Finding the right strain along [0001] under uniaxial stress for a chosen mean nearest-neighbour distance in Rh (hcp)

At which strain along [0001] under uniaxial stress does the mean nearest-neighbour distance of Rh (hcp) reach 2.7011 Å, within 0.0010 Å? Calculations with PBE in Quantum ESPRESSO can answer this. Runs were possible at a fixed set of settings only. These were -1, -0.5, 0, +0.5 and +1 %.

We start at +0.5 %. The result is 2.7081 Å. It is known that stretching a crystal usually moves its atoms apart. With the value too high, the search turns to −0.5 %. The result there is 2.6932 Å. A linear estimate from the last two results points to about +0.03 %. We run the closest setting, 0 %, and get 2.7006 Å. That meets the target of 2.7011 Å, so the search is over.